Screening crystals of space group R3m that contain arsenic for a given mean nearest-neighbour distance

This brief looks among 11 crystals of space group R3m that contain arsenic for one with a mean nearest-neighbour distance of 2.584 Å, with a tolerance of 0.020 Å. Runs use PET-OMAD-S in UPET, one candidate at a time.

Below, I list the known mean atomic mass of every candidate.

```
candidate	mean atomic mass (u)
Al3GaSbAs3	62
Al2Ga2Sb3As	79
BSbAsP	60
Ga2In2Sb3As	101
Ga3AlAs4	67
In2SbAs	107
Ga4As3P	67
MgReAs2	90
ZnSnSbAs	95
Al2In3AsN4	53
ZnGa4As4S	68
```

For crystals of space group R3m that contain arsenic, earlier results show mean atomic mass and mean nearest-neighbour distance mostly rising together: a higher mean atomic mass usually means a larger mean nearest-neighbour distance. I pick candidates accordingly. I start with Al2In3AsN4, which gives 2.048 Å. The result is below the target. Next is Ga2In2Sb3As, whose mean atomic mass is higher at 101 u. It gives 2.643 Å. From a straight line through the two latest results, the target lies near a mean atomic mass of 96 u. ZnSnSbAs, with 95 u, is closest and gives 2.581 Å. This crystal fits the requirement. Search complete.